At which strain along [0001] under uniaxial stress does the band gap of AlGa3O6 (R3) reach 3.316 eV, within 0.005 eV? I answer this question with revPBE calculations in GPAW. Before these calculations, I relaxed the crystal structures with PBEsol. I can only run the calculation at the following settings: -0.75, 0, +0.75 and +1.5 %.

I start with a run at +0.75 % and obtain 3.280 eV.

Since the result lies below the target and one run says nothing about the direction, I add a run at +1.5 %, which gives 3.236 eV.

If I draw a straight line through the last two results, it meets the target near +0.14 %. I run the closest available setting, 0 %, and obtain 3.315 eV.

With this I have reached 3.316 eV within the tolerance, after three runs in all.